Which of 8 crystals that contain nitrogen has a density of states near the Fermi level of 0.10 states/eV per atom, to within 0.01 states/eV per atom? We calculate the density of states near the Fermi level for one candidate at a time, using PBE+SOC in SIESTA. Note for beginners: the structures were not relaxed with the same method. That step was done beforehand with PBE.

We can make use of the mean atomic mass, which is known for every candidate and given in this table.

```
candidate         mean atomic mass (u)
Hf2Ti3N5 (R-3m)                   57.1
ZrHf4C2N3 (Imm2)                  87.1
GaBPN (Pm)                        31.4
ZrTiN2 (R-3m)                     41.8
AlBPN (Pm)                        20.7
NbVN2 (P3m1)                      43.0
In4AsN3 (Amm2)                    72.0
Al4AsN3 (Amm2)                    28.1
```

In earlier results for crystals that contain nitrogen, the mean atomic mass and the density of states near the Fermi level mostly rise together, with a higher mean atomic mass going with a higher density of states near the Fermi level. This tells us which candidate to pick. First, ZrHf4C2N3: the calculation gives 0.27 states/eV per atom. Since the value is too high, we look for a lower mean atomic mass. In4AsN3 has 72.0 u, and its result is 0.12 states/eV per atom. We are above the target, so we go to Hf2Ti3N5, whose mean atomic mass is lower at 57.1 u. This gives 0.41 states/eV per atom. This time the rule of thumb fails: Hf2Ti3N5 is further from the target than before. So mean atomic mass is not all that counts, and we keep going. We are above the target, so we go to Al4AsN3, whose mean atomic mass is lower at 28.1 u. This gives 0.10 states/eV per atom. This lies within the tolerance, so we have found our crystal after four runs.